Tuning the density of ZrHfCN (P3m1) through the share of Hf replaced by Nb

To find the share of Hf replaced by Nb that gives ZrHfCN (P3m1) a density of 8.3 g/cm³ (within 0.1 g/cm³), I ran the unnamed code with PBE at several settings. Keep in mind that the settings are limited to 0, 33.3, 66.7 and 100 %.

First I tried 100 %. The result was 7.4 g/cm³. My first run was at an end of the range. The value came out too low. That leaves settings on one side only, so I moved to 66.7 %. It gives 8.3 g/cm³. This lies within the tolerance of the target. The search took two runs.